Out of 11 crystals that contain nitrogen, we want the one with a minimum direct gap of 0.418 eV within 0.090 eV. The minimum direct gap comes from revTPSS calculations in VASP 6.6.1, done candidate by candidate. We did not relax the structures again here. They come from an earlier relaxation with PBEsol.

Each candidate's mean atomic mass is known in advance and given below.

| candidate | mean atomic mass (u) |
|---|---|
| LaScInN3 (Imm2) | 56.78 |
| ScAl2GaN4 (Pm) | 28.08 |
| TaNbN2 (Imm2) | 75.47 |
| Ag4BN2Cl (P4/mmm) | 63.22 |
| YSc2Al3N6 (Cm) | 28.65 |
| YSc3In4N8 (P3m1) | 49.69 |
| ScAlIn2N4 (Pm) | 44.70 |
| Li3InH8N4 (I-4) | 12.48 |
| YAlN2 (R-3m) | 35.98 |
| YScAlN3 (I4mm) | 33.81 |
| Al2AsN (Cm) | 35.72 |

Among crystals that contain nitrogen, a higher mean atomic mass mostly goes with a smaller minimum direct gap, according to earlier results. This tells us where to look first. We start with Ag4BN2Cl, which gives 0.216 eV. Too low. The next candidate is YSc3In4N8, with a lower mean atomic mass of 49.69 u, and it gives 0.933 eV. Drawing a straight line through the last two points, we expect the target near a mean atomic mass of 59.41 u. So we take LaScInN3 (56.78 u) and get 0.413 eV. That is within the tolerance, so this is the crystal we were looking for.